## Data for crystals of space group C2/m: locating a given density

Which of 13 crystals of space group C2/m has a density of 6.0 g/cm³, within 0.4 g/cm³? To answer this, the density is calculated for one candidate at a time with HISS in the unnamed plane-wave code.

For every candidate, the mean atomic mass is known in advance:

```
candidate,mean atomic mass (u)
NiCuAu2Sn4,124
TaIr5,190
AlGa2Au3O6,71
Al2NiS4,34
Y2Sc2InN5,45
AlGa2Ag3O6,49
SnPb3S4,109
TaPd5,119
Ti2NiS4,40
Sc2Al2InN5,33
SnPb3Te4,156
Pd3PtSi8,62
SnPb3Se4,132
```

Among crystals of space group C2/m, a higher mean atomic mass has mostly gone with a higher density in earlier results, and the choice of candidates is guided by this.

1. For AlGa2Au3O6, the first candidate, the density comes out at 10.2 g/cm³.
2. The result is above the target, which points to a crystal with a lower mean atomic mass. Sc2Al2InN5, whose mean atomic mass is 33 u, gives 5.3 g/cm³.
3. Joining the last two results by a straight line gives a mean atomic mass of about 38 u for the target. Ti2NiS4, with 40 u, is the closest of those remaining and gives 4.2 g/cm³.
4. The result for Ti2NiS4 moved away from the target, against the rule of thumb, so mean atomic mass is not all that counts. The search continues. Since the result falls short of the target, Pd3PtSi8 is chosen next for its higher mean atomic mass of 62 u. Its value is 6.6 g/cm³.
5. A linear estimate from the last two results places the target at a mean atomic mass of about 56 u. The nearest remaining candidate is AlGa2Ag3O6, at 49 u, which yields 7.0 g/cm³.
6. This goes against the rule of thumb: AlGa2Ag3O6 lies further from the target, showing that mean atomic mass is not the whole story. The search goes on. Since the result exceeds the target, Y2Sc2InN5 is chosen next for its lower mean atomic mass of 45 u. Its value is 5.9 g/cm³.

Being within the tolerance, this crystal satisfies the search, and no further candidates are examined.